**Ni2Pt2Si3Ge (Pm): mean nearest-neighbour distance against pressure**

Which pressure brings the mean nearest-neighbour distance of Ni2Pt2Si3Ge (Pm) to 2.330 Å? We accept results within 0.001 Å. Each run is done with VASP 6.6.1 at the PBEsol level. Only the settings 0, 2.5, 5, 7.5 and 10 GPa are available for runs.

The first run, at 0 GPa, gives 2.352 Å.

The last result is too high. The relevant physics is that pressure usually brings the atoms closer together. 5 GPa lies on the side this suggests. Its result is 2.337 Å.

A straight line through the last two runs reaches the target at about 7.3 GPa. The nearest available setting is 7.5 GPa, which gives 2.330 Å.

This value is close enough to the target of 2.330 Å. The search took three runs.

Here is the full list of runs. The order is the order in which they were made.

| pressure (GPa) | mean nearest-neighbour distance (Å) |
|---|---|
| 0 | 2.352 |
| 5 | 2.337 |
| 7.5 | 2.330 |